Task: find the biaxial strain in the (010) plane at which Ga2O3 (C2/m) has a band gap of 1.95 eV, give or take 0.01 eV. Each run uses PBE in Quantum ESPRESSO 7.5. We can only run the calculations at 0, +0.5, +1 and +1.5 %.

To begin, we take 0 %. This yields 2.03 eV. Starting at an extreme setting gave a value that was too high. Only one direction is now open. The next run uses +1 % and returns 1.91 eV. Fit a straight line to the last two points. It meets the target at about +0.67 %. So the next run is at +0.5 %, the nearest setting, and gives 1.97 eV. Here no setting is good enough. The target, 1.95 eV, lies between the results for +0.5 % and +1 %, which are neighbours. Both are outside the tolerance. Of the two, +0.5 % comes closest with 1.97 eV. Interpolating linearly, the target would be reached at about +0.67 %.